Finding the right band gap among crystals of space group Ama2

We have 9 crystals of space group Ama2 to choose from. We want one with a band gap of 1.86 eV, give or take 0.20 eV. Each candidate is calculated in turn with HSE06@PBE in GPAW 26.7.0. Before these calculations, the structures had been relaxed with PBEsol.

Here is the mean atomic mass of each candidate. These values are already known.

\begin{tabular}{lr}
\hline
candidate & mean atomic mass (u) \\
\hline
ZnGa2Se4 & 74.4 \\
Sr2SnS4 & 60.3 \\
ZnIn2Se4 & 87.3 \\
Al2CdTe2Se2 & 82.8 \\
Ga4As2PN & 59.2 \\
SiO2 & 20.0 \\
CdAg2SiSe4 & 84.0 \\
Ga2PbO4 & 58.7 \\
Al2PbO4 & 46.5 \\
\hline
\end{tabular}

To choose, we use what earlier results show for crystals of space group Ama2. Those with a higher mean atomic mass mostly have a smaller band gap.

We start with Al2PbO4. The result is 5.20 eV. This is too high, so we go to a crystal with a higher mean atomic mass. That is ZnGa2Se4, with 74.4 u. Its result is 1.74 eV. The search is over after two runs: this crystal is the one we were looking for.